Here 13 crystals that contain magnesium are screened for a formation energy of −0.82 eV/atom, within 0.10 eV/atom. The formation energy of each candidate is computed separately with PBEsol in VASP 6.6.1. Each candidate's mean atomic mass is already available. The values are given below.

```
candidate             mean atomic mass (u)
Mg4SiSnO8 (C2/m)                        27
MgSnAsP (I2_12_12_1)                    62
K4Mg4SbAs3 (I4mm)                       50
Mg2N2O7 (C2/m)                          17
Mg2HfTiO6 (Fm-3m)                       37
MgZnCd2Te2Se2 (P1)                      91
MgZnGa (I-4m2)                          53
MgZrAl2O6 (Pmma)                        27
MgSnPbS3 (I4mm)                         74
MgZn3O4 (R-3m)                          36
MgZn3Te2SeS (Pm)                        73
LiNdMgHg (F-43m)                        94
MgAg2GeTe4 (Ama2)                      103
```

Earlier results for crystals that contain magnesium point to a relation between mean atomic mass and formation energy. A higher mean atomic mass mostly comes with a higher formation energy. The search is guided by this relation.

The first calculation is for MgAg2GeTe4. It yields a formation energy of −0.21 eV/atom. The result is above the target. The next candidate, MgZnCd2Te2Se2, has a lower mean atomic mass of 91 u and gives −0.61 eV/atom. Since the result is too high, MgSnPbS3 is chosen next for its lower mean atomic mass of 74 u. It yields −0.77 eV/atom. The target was −0.82 eV/atom, and this result lies within the tolerance. This crystal is therefore the one that was sought.